# Search among crystals that contain magnesium for a specified effective hole mass

Which of 12 crystals that contain magnesium has an effective hole mass of 1.12 mₑ, to within 0.04 mₑ? Candidates are calculated one after another with r2SCAN in GPAW. The band gap of each candidate is known from earlier calculations and is listed below.

```
candidate,band gap (eV)
Mg2CdWSe6 (Imm2),0.4
Mg3Zn3In4N8 (C2),0.3
SrMgC2O6 (Pmc2_1),5.1
MgZn3Cd4Te5Se3 (Pm),1.2
MgCdTeSe (Pmm2),1.7
CaMg2Bi2 (P-3m1),1.1
Mg2Si (antifluorite),0.4
MgZn8CdSe10 (P3m1),1.5
MgCdSi2As4 (I-4),1.6
Mg3Cd3Te5Se (P3m1),1.2
MgZn2CdSi2O8 (C2/m),3.0
Mg2ZnCd2Hg3Te8 (Cm),0.9
```

Earlier results for crystals that contain magnesium show that those with a larger band gap mostly have a larger effective hole mass. This trend guides the choice of the next candidate. Mg3Zn3In4N8 is taken as the starting candidate, and its effective hole mass is found to be 0.19 mₑ. This lies below the target. With its larger band gap of 1.7 eV, MgCdTeSe is calculated next and gives 0.36 mₑ. Too low. The search turns to MgZn2CdSi2O8, whose band gap of 3.0 eV is larger, and finds 1.12 mₑ. The deviation from the target is within the tolerance, which identifies this crystal as the one sought.